The biaxial strain in the (001) plane at which the band gap of KLaZr2O6 (I-42m) reaches 3.800 eV, within 0.010 eV, was sought by calculations at the PBEsol level with SIESTA 5.4.2. The geometries used were obtained from a preceding relaxation with r2SCAN. The accessible settings are restricted to -3.6, -2.4, -1.2 and 0 %, and no runs are possible at any other value.

A first calculation was made at 0 %, yielding 3.550 eV.

A value below the target was obtained in the first run, which used a setting at one end of the range. The search is therefore continued on the one remaining side, with −1.2 %. The result is 3.679 eV.

Drawing a straight line through the last two points yields about −2.3 % for the target. The next run was therefore performed at −2.4 %, giving 3.748 eV.

A linear estimate from the two most recent runs gives about −3.3 %. Since −3.6 % is the nearest available setting, it was used. The result was 3.803 eV.

The target of 3.800 eV is thus met within the tolerance, and the search is ended after four runs.